We want to find the biaxial strain in the (0001) plane at which Mg3Zn2CdO6 (P3m1) has a minimum direct gap of 0.713 eV, give or take 0.004 eV. To find it, we run LDA calculations in CP2K. The crystal structures had been relaxed beforehand with PBE. The available settings are limited to -2, -1, 0, +1 and +2 %.

Starting at 0 %, the result is 0.696 eV. That is too low, and a single run doesn't tell us which way to go, so a second run is made at +1 %. It gives 0.714 eV. This is close enough to the target, and no further runs are needed. To hit 0.713 eV exactly, interpolation between the runs suggests a setting of about +0.94 %.